Finding the pressure that gives Zr8Mo4CN3 (P-3m1) a set density

We sought the pressure at which the density of Zr8Mo4CN3 (P-3m1) reached 8.167 g/cm³ to within 0.030 g/cm³, using r2SCAN calculations in the unnamed code. Only the settings 0, 4, 8 and 16 GPa were accessible to the calculations.

The search began at 0 GPa, with a result of 7.537 g/cm³.

8 GPa came next and gave 7.872 g/cm³. It was chosen because the value had been too low and pressure raises the density.

A straight line through the last two runs reached the target at about 15.0 GPa. The nearest available setting was 16 GPa, which gave 8.187 g/cm³.

This met the target of 8.167 g/cm³ within the tolerance after three runs in total.